Goal: find the biaxial strain in the (001) plane at which the mean nearest-neighbour distance of Cs4As3Cl3 (Cm) reaches 3.0311 Å, within 0.0009 Å. Calculations with PBEsol in VASP 6.6.1 answer this. The settings open to us are limited to -2, -1, 0, +1 and +2 %.

Starting at +2 %: 3.0135 Å.

Since the first run was at the end of the range and already came out too low, the search can move in one direction only. +1 % gives 3.0198 Å.

Drawing a straight line through the last two results puts the target near -0.8 %. Next run at -1 %, the nearest available, gives 3.0282 Å.

The last two runs give a linear estimate of about -1.7 %. Nearest available: -2 %, with 3.0311 Å.

Target reached within the tolerance after four runs, so no further runs are needed.

Runs described so far, listed in the order made:

```
strain (%)  mean nearest-neighbour distance (Å)
2                                        3.0135
1                                        3.0198
-1                                       3.0282
-2                                       3.0311
```